A target minimum direct gap among crystals of space group R-3m

Which of 13 crystals of space group R-3m has a minimum direct gap of 0.90 eV, within 0.06 eV? To find out, I calculated the minimum direct gap with PBE in FLEUR for one candidate after another. Before these calculations, the crystal structures were relaxed with PBEsol. Here are the candidates with their mean atomic mass, which I had before the search.

| candidate | mean atomic mass (u) |
|---|---|
| MgPbSe2 | 97 |
| Ba2SrZr2Nb2O12 | 49 |
| K4HgAs2 | 72 |
| Mn2SeS | 55 |
| ScZn2Al3O8 | 27 |
| GaInN2 | 53 |
| Pb4SeS3 | 125 |
| Sc3GaN4 | 33 |
| AlIn3Cd2O8 | 52 |
| CdPbSe2 | 119 |
| Mg2ZnCdS4 | 44 |
| CaGeS2 | 44 |
| ZrRuN2 | 55 |

The choice of candidates follows earlier results for crystals of space group R-3m: there, those whose mean atomic mass is higher mostly have a minimum direct gap that is smaller.

The first candidate was Ba2SrZr2Nb2O12. Its minimum direct gap came out as 2.23 eV. To bring the value down, I turned to a crystal with a higher mean atomic mass. That was MgPbSe2, at 97 u, which gave 0.92 eV. With this result within the tolerance, the search is over after two runs, and this is the crystal I was after.